Screening films that contain tin for a prescribed surface energy

Among 9 films that contain tin, one is to be found whose surface energy equals 0.385 J/m² within a tolerance of 0.040 J/m². The candidates are calculated one after another, with r2SCAN in VASP.

The mean nearest-neighbour distance of each candidate is known from earlier calculations and is listed in the table below.

| candidate | crystal structure | film | mean nearest-neighbour distance (Å) |
|---|---|---|---|
| PdSn(010) | Pnma | 7.9 Å | 2.6542 |
| PtSn4(110) | Ccce | 5.6 Å | 2.6834 |
| SnPb4Te5(11-20) | R-3m | 4.5 Å | 3.0156 |
| Rb2SnCl6(111) | Fm-3m | 17.5 Å | 2.6886 |
| Ag3Sn(0001) | P6_3/mmc | 7.1 Å | 2.9650 |
| AuSn(110) | CsCl type | 12.3 Å | 2.9582 |
| Pd3Sn(111) | Cu3Au type | 6.9 Å | 2.7947 |
| BaSn5(11-20) | P6/mmm | 10.7 Å | 3.1081 |
| SnSiO4(010) | P2_12_12 | 9.8 Å | 1.7588 |

The selection is guided by earlier results for films that contain tin, in which a larger mean nearest-neighbour distance mostly accompanies a lower surface energy.

A first calculation is made for SnPb4Te5(11-20), giving 0.209 J/m². This is too low, so a crystal with a smaller mean nearest-neighbour distance is taken next: AuSn(110), whose mean nearest-neighbour distance is 2.9582 Å. It gives 0.386 J/m². This crystal meets the target within the tolerance, and no further candidates are examined after two runs.